# Crystals of four elements: selection by mean nearest-neighbour distance

Objective: a mean nearest-neighbour distance of 2.541 Å ± 0.040 Å among 12 crystals of four elements. Method: rev-vdW-DF2 in CP2K, one candidate per run. The table below gives the mean atomic mass of every candidate, known in advance.

\begin{tabular}{lrr}
\hline
candidate & structure & mean atomic mass (u) \\
\hline
ReMoSe2S2 & Cm & 84.0 \\
ScNbI2N2 & P-6m2 & 69.9 \\
BaPbAsI & Pmm2 & 136.6 \\
Zr4Ge3Pb4C5 & P3m1 & 92.0 \\
TiReTe2S2 & P3m1 & 92.2 \\
Zn2AlAgTe4 & I-42m & 97.0 \\
TiMoTe3S & P3m1 & 93.1 \\
GaB5As3P3 & P3m1 & 36.8 \\
TaSi4Ge2C3 & R3m & 47.5 \\
GaInSbP & Pmm2 & 84.3 \\
ScTaSb2Cl2 & P2/m & 90.1 \\
BiSbTe2Se & Imm2 & 133.0 \\
\hline
\end{tabular}

Earlier results for crystals of four elements show that those with a higher mean atomic mass mostly have a larger mean nearest-neighbour distance. This guides the choice of candidates.

1. Starting with BaPbAsI, the calculated mean nearest-neighbour distance is 3.063 Å.
2. Above target. The next candidate, ScTaSb2Cl2, has a lower mean atomic mass of 90.1 u and returns 2.644 Å.
3. Linear estimate from the last two points: mean atomic mass about 78.7 u. The closest remaining candidate is ReMoSe2S2, at 84.0 u, which yields 2.442 Å.
4. A straight line through the two latest points meets the target near a mean atomic mass of 87.0 u, so GaInSbP (84.3 u) is chosen. Result: 2.561 Å.

The search ends here with this crystal. Total: four runs.